The question addressed here was at which biaxial strain in the (11-20) plane the maximum zone-centre phonon frequency without LO shift of Zn2SiSnO6 (R3) would equal 701.7 cm⁻¹ to within 2.0 cm⁻¹. It was answered with PBEsol calculations in the unnamed plane-wave code. The grid of settings comprised 0, +1.2, +2.4 and +3.6 % only.

A first calculation was made at 0 % and gave 742.8 cm⁻¹. The starting run was made at the end of the available range, and its value was too high. Only settings on one side were left, and +1.2 % was tried next. It gave 727.2 cm⁻¹. From the last two points, a linear estimate put the target at roughly +3.2 %. The closest setting, +3.6 %, was used next and gave 701.5 cm⁻¹. The value was within the tolerance, and the search was complete after three runs.